# Which thickness of a film with (110) faces gives AlP (zinc blende) the wanted minimum direct gap

Runs with PBEsol in Quantum ESPRESSO 7.5 determine at which thickness of a film with (110) faces the minimum direct gap of AlP (zinc blende) equals 1.61 eV, within 0.01 eV. We can run calculations only at 3.9, 7.7, 11.6 and 15.5 Å.

At 15.5 Å, the first calculation yields 1.58 eV.

The first run uses a setting at the end of the available range and gives a value that is too low. Only settings on one side remain, so the next run uses 11.6 Å, which gives 1.61 eV. This lies within the tolerance of the target, so the search ends here.